This memo reports a search for the pressure at which TlAuPd2 (P4_2/mmc) has a density of 15.22 g/cm³, to within 0.03 g/cm³. All runs use PBEsol in SIESTA. Runs are available only at 0, 2, 4 and 6 GPa.

At 0 GPa, the starting point, the result is 14.99 g/cm³. So far the value is too low, and pressure raises the density. On that basis 4 GPa is next. Outcome: 15.38 g/cm³. Drawing a straight line through the last two results puts the target near 2.4 GPa. At 2 GPa, the nearest setting available, the result is 15.20 g/cm³. This lies within tolerance of the target of 15.22 g/cm³, and the search ends after three runs.